Finding which of the 11 crystals of space group Amm2 has a mean nearest-neighbour distance of 2.439 Å, within 0.030 Å, meant calculating the candidates one after the other, which I did with r2SCAN in VASP 6.6.1. I started from the known mean atomic mass of each candidate, listed in the table below.

```
candidate    mean atomic mass (u)
NbSi                           60
Ca8BiAs3O2                     56
Ta2NbCN2                       82
IrRu5WMo                      122
Cs4Au4I3Br9                   121
Al3InAs2P2                     51
Al4BiP3                        51
WMo                           140
HfTiSi4                        56
ZrSn2Pb3O9                     73
Ca8Bi3PO2                      72
```

The choice was guided by earlier results for crystals of space group Amm2, where those with a higher mean atomic mass mostly also have a larger mean nearest-neighbour distance.

To begin with I took Ca8Bi3PO2, which gave 2.654 Å. Since the result was above the target, I moved to Al3InAs2P2, with a lower mean atomic mass of 51 u, and got 2.421 Å. That makes this crystal the one being looked for, and the search stops here.